This section seeks the strain along [110] under uniaxial stress that brings the band gap of CdSiP2 (I-42d) to 2.06 eV within 0.01 eV, using a series of G0W0@r2SCAN calculations in VASP. Prior to these calculations, all structures were relaxed with HSE06. The set of settings at which calculations were possible is limited to -2.4, -1.6, -0.8 and 0 %.

The first calculation, at 0 %, gives 2.03 eV.

A value that is too low at an extreme setting leaves only one direction open. Accordingly, −0.8 % was examined next, and it gave 2.06 eV.

The result is therefore within the tolerance, and the search concludes.